**Determination of the biaxial strain in the (0001) plane that yields a prescribed band gap in MgGeO3 (R32)**

At which biaxial strain in the (0001) plane does the band gap of MgGeO3 (R32) come to 3.20 eV, within 0.03 eV? This is determined below with SCAN in VASP. The geometries used here had been obtained beforehand by relaxation with PBEsol. The settings considered here are restricted to -2.4, -1.2, 0, +1.2 and +2.4 %.

Starting at 0 %, the calculation gives 3.60 eV. The result exceeds the target. A second run, at -2.4 %, is needed to establish the direction, and it gives 3.89 eV.

From a straight line through the two most recent results, the target is expected at about +3.3 %. The run is made at +2.4 %, the nearest available setting, and gives 3.20 eV. The result is therefore sufficiently close to the target of 3.20 eV, and no further runs were needed.

All runs described above are listed in the table below in the order in which they were performed.

| strain (%) | band gap (eV) |
|---|---|
| 0 | 3.60 |
| -2.4 | 3.89 |
| 2.4 | 3.20 |